We seek a crystal with an effective electron mass of 0.496 mₑ, within 0.020 mₑ, among 13 crystals of four elements. Each candidate is calculated in turn with WC, using SIESTA 5.4.2. The atomic positions and cell shapes had been optimised with PBEsol in advance. The minimum direct gap of every candidate is known from earlier calculations. The following table collects these values.

```
candidate    structure  minimum direct gap (eV)
SrLaGaO4          I4mm                      3.5
YScInN3           Imm2                      1.5
Ca2TiSnO6       P4/mmm                      2.5
AlGaCu2O4        P-3m1                      2.1
LaYSc2O6          P3m1                      3.4
Sr2HfPbO6       P4/mmm                      1.1
Sr3ZrHfO7         I4mm                      3.4
Si3Ge2SnN8          C2                      2.5
LaYAl2O6          P3m1                      2.8
LaYIn2O6          P3m1                      1.6
Sr2ZrHfO6       P4/mmm                      3.5
AlAgTeS     I2_12_12_1                      1.2
LaScIn2O6        P-3m1                      2.1
```

In crystals of four elements, the effective electron mass has mostly increased with the minimum direct gap in earlier results. The search relies on this tendency when choosing candidates.

Si3Ge2SnN8 is calculated first. The result is 0.318 mₑ. The value falls short of the target, so the search moves to a larger minimum direct gap. The next candidate, LaYAl2O6, has 2.8 eV. It yields 0.423 mₑ. The result is below the target. Moving to a larger minimum direct gap leads to Sr3ZrHfO7, whose minimum direct gap is 3.4 eV. The calculation gives 0.506 mₑ. This crystal meets the target of 0.496 mₑ within the tolerance. Three runs were needed in total.